# Picking a crystal from crystals with the bcc structure by its elastic constant C12

Goal: find which of 9 crystals with the bcc structure comes to an elastic constant C12 of 102 GPa, within 6 GPa. I ran r2SCAN in the unnamed plane-wave code, one candidate after another. The mean nearest-neighbour distance of each candidate is already known from earlier calculations, and I list it in the table below.

| candidate | mean nearest-neighbour distance (Å) |
|---|---|
| Ba | 4.388 |
| Ag | 2.828 |
| Cu | 2.461 |
| Cr | 2.450 |
| Na | 3.657 |
| Ru | 2.625 |
| Sr | 4.166 |
| Li | 3.012 |
| Ti | 2.817 |

Earlier results for crystals with the bcc structure show that those with a larger mean nearest-neighbour distance mostly have a lower elastic constant C12. I used this to guide the choice.

I began with Li and got 13 GPa. Below the target, so I went to a smaller mean nearest-neighbour distance. Cu (2.461 Å) gives 164 GPa. From a linear estimate over the last two runs, the mean nearest-neighbour distance should be about 2.687 Å. The closest remaining candidate is Ru at 2.625 Å, which gives 430 GPa. Ru broke the rule of thumb, moving away from the target, so mean nearest-neighbour distance is only a rough guide. The search continued. To bring the value down I chose Ag, with a larger mean nearest-neighbour distance (2.828 Å). It gives 104 GPa. That is close enough to 102 GPa, so the search ends with this crystal.